## Finding a target electron affinity among films that contain titanium

Search among 9 films that contain titanium for an electron affinity of 3.97 eV, tolerance 0.07 eV. Each candidate run separately with r2SCAN in the unnamed code. Geometry came from an earlier relaxation with PBE, not with the method used here.

Band gap of the candidates, from earlier calculations:

```
candidate,crystal structure,film,band gap (eV)
SrCaTi2O6(100),I-42m,5.5 Å,3.6
TiVO4(010),Pmn2_1,3.7 Å,0.4
CaTiTeO2(11-20),P3m1,3.7 Å,1.9
TiGe(0001),P6_3/mmc,7.6 Å,0.4
TiWO5(100),Pmn2_1,5.7 Å,2.2
SrTiO3(100),I4/mcm,11.1 Å,2.9
TiNbO4(100),P-42_1m,9.5 Å,0.3
TiTaO4(110),I4_1md,9.5 Å,0.3
MgTiO3(11-20),R-3,7.6 Å,3.2
```

Among films that contain titanium, earlier results link a larger band gap to a smaller electron affinity in most cases. The choice follows this.

First candidate: SrCaTi2O6(100). Electron affinity: 2.30 eV.

Too low a result points to a smaller band gap, and TiVO4(010), at 0.4 eV, is calculated next, yielding 4.74 eV.

Too high. Next comes TiWO5(100), whose band gap is larger at 2.2 eV. Its result is 5.22 eV.

TiWO5(100) moved away from the target, against the rule of thumb. So band gap is not all that counts. Search continues. Over target, so larger band gap next. Candidate MgTiO3(11-20), band gap 3.2 eV. Result: 3.99 eV.

So this crystal meets the target of 3.97 eV. Search finished after four runs.